It was to be found at which share of Cd replaced by Zn the density of states near the Fermi level of CdO (rock salt) comes to 0.15 states/eV per atom, within 0.01 states/eV per atom. For this, calculations were run with PBEsol in the unnamed code. The answer has to be looked for among 0, 25, 50 and 75 %, since runs are possible at these settings only.

The search was started at 0 %, where 0.30 states/eV per atom was obtained. Since the first run already used an extreme setting and its value came out too high, the search could only continue in one direction. The next run was made at 25 %, which gave 0.22 states/eV per atom. From a straight line through the last two runs, the target is expected at about 47 %. The closest available setting is 50 %, and it gave 0.14 states/eV per atom. The target of 0.15 states/eV per atom is met within the tolerance, so no further runs were needed.